# Matching a wanted maximum zone-centre phonon frequency without LO shift within a set of crystals of four elements

We search among 13 crystals of four elements for one with a maximum zone-centre phonon frequency without LO shift of 378 cm⁻¹. A difference of 20 cm⁻¹ is allowed. Each candidate is calculated in turn with PET-OMat-S in UPET.

The table shows the volume per atom for each candidate. These values come from earlier calculations.

```
candidate	volume per atom (Å³)
NaCrTeS4 (P2/m)	23.9
Sr2GaAsN4 (P4mm)	14.6
TiTaSiC (R3m)	13.6
GaCuTeS (Pm)	27.0
Mn5Fe5Si2B4 (Cm)	9.9
Al2InSb2N (I-4m2)	22.9
LiV2AgO4 (P2/m)	12.5
NiPd5Si2Ge (Amm2)	14.3
Rb2Cd2I3Cl3 (P-4m2)	36.7
Na3VSb2Cl2 (Fmm2)	27.1
Co4Ru2WMo (Amm2)	12.4
TaVCN (P4/mmm)	10.2
HfNb2WSi4 (Pm)	15.6
```

We choose the next candidate with a rule from earlier results. For crystals of four elements, the maximum zone-centre phonon frequency without LO shift is mostly lower when the volume per atom is larger.

1. First we calculate GaCuTeS. Its maximum zone-centre phonon frequency without LO shift is 316 cm⁻¹.
2. This lies below the target. So we move to a smaller volume per atom. NaCrTeS4 has 23.9 Å³ and gives 323 cm⁻¹.
3. Too low. We need a smaller volume per atom, so we take Al2InSb2N (22.9 Å³). It gives 368 cm⁻¹.

So this is the crystal we were looking for.